The question here concerns GaGe2SbTe5 (P3m1): for what biaxial strain in the (0001) plane is its mean nearest-neighbour distance equal to 2.919 Å, within 0.001 Å? I address it with rev-vdW-DF2, as implemented in VASP 6.6.1. The available data are limited to the settings -0.75, 0, +0.75 and +1.5 %.

At 0 %, the starting point, the result is 2.928 Å. The value so far is too high. Since stretching a crystal usually moves its atoms apart, I move to -0.75 %, which gives 2.919 Å. With this result inside the tolerance, no further runs are needed. The search took two runs.